At which share of Cd replaced by Li does the lattice parameter a of CdAg (CsCl type) come to 4.62 Å, within 0.01 Å? We settle this by calculations with PBEsol in VASP 6.6.1. Calculations are available only at the following settings: 0, 33.3, 66.7 and 100 %.

Starting at 100 %, the result is 4.39 Å.

The opening run was placed at the edge of the range of settings. Its result fell short of the target, which leaves only the settings on one side to explore. Moving to 33.3 % gives 4.62 Å.

With 4.62 Å at 33.3 %, the target of 4.62 Å is met, and the search ends after two runs.